**Screening crystals that contain indium for a target density**

Calculations with PBEsol+SOC in VASP 6.6.1 were run on one candidate at a time to find which of 9 crystals that contain indium had a density of 9.73 g/cm³, within 0.20 g/cm³.

For each candidate, the mean atomic mass was known beforehand:

```
candidate    structure  mean atomic mass (u)
Ti3InC           Pm-3m                 54.09
InPd         CsCl type                110.62
LiIn             Fd-3m                 60.88
InTe         rock salt                121.21
Mg3InC           Pm-3m                 39.95
LiIn              R-3m                 60.88
InBi2           P6/mmm                177.59
InAs       zinc blende                 94.87
InP        zinc blende                 72.90
```

For crystals that contain indium, earlier results indicated that density mostly rose with mean atomic mass, with a higher mean atomic mass giving a higher density. Candidates were chosen accordingly.

Starting with InP, the result was 4.77 g/cm³. Since the last result fell short of the target, InBi2 was tried next, as its mean atomic mass of 177.59 u was higher. It gave 9.67 g/cm³. Its result lay close enough to the target of 9.73 g/cm³, so this was the crystal that was looked for.